To find the biaxial strain in its plane at which the maximum zone-centre phonon frequency without LO shift of MoTeSe (single layer) is 292 cm⁻¹, within 1 cm⁻¹, I ran a series of calculations with MACE-MPA-0 in MACE. Runs are possible only at 0, +1.2, +2.4 and +4.8 %, so that is the set of settings to choose from.

My starting point was +1.2 %, and the result there was 299 cm⁻¹. The value was too high. A single run says nothing about the direction, so the second run went to +4.8 %, where the result was 276 cm⁻¹. From a linear estimate based on the last two runs, the target should lie near +2.3 %, so I went to the nearest available setting, +2.4 %, and got 292 cm⁻¹. Since this lies within the tolerance, the search was complete after three runs.